### Identifying a crystal with the required minimum direct gap among crystals of three elements

Among 11 crystals of three elements, which one has a minimum direct gap of 0.9 eV, to within 0.2 eV? Candidates are calculated one after the other with HSE06 in the unnamed code. The atomic positions and cell parameters were fixed at the result of a preceding relaxation with r2SCAN.

The known values of mean atomic mass for the candidates are given below.

\begin{tabular}{lr}
\hline
candidate & mean atomic mass (u) \\
\hline
Ga2In3P5 (Imm2) & 64 \\
La3NbO7 (Pnma) & 57 \\
SrMg2O3 (Immm) & 31 \\
HfSnS4 (Imma) & 71 \\
LuInO3 (R-3c) & 68 \\
YAuO2 (P6\_3/mmc) & 79 \\
InCuTe2 (I-42d) & 108 \\
Si3SnO8 (Cmmm) & 28 \\
CaZnO2 (R-3m) & 34 \\
BaTiO3 (Amm2) & 47 \\
ZnCdO2 (P3m1) & 52 \\
\hline
\end{tabular}

Previous calculations on crystals of three elements show a tendency for the minimum direct gap to be smaller when the mean atomic mass is higher. This tendency informs the choice of the next candidate.

Ga2In3P5 is taken as the first candidate. The calculated minimum direct gap is 1.7 eV.

Since the result exceeds the target, the next candidate should have a higher mean atomic mass. YAuO2, at 79 u, is selected and yields 3.6 eV.

For YAuO2, the value departs from the target rather than approaching it. This indicates that other factors besides the mean atomic mass play a role. The search goes on. As the result is too high, a candidate with a higher mean atomic mass is taken next. For InCuTe2 (108 u), the calculation gives 1.0 eV.

This crystal meets the criterion, and no further candidates need to be examined.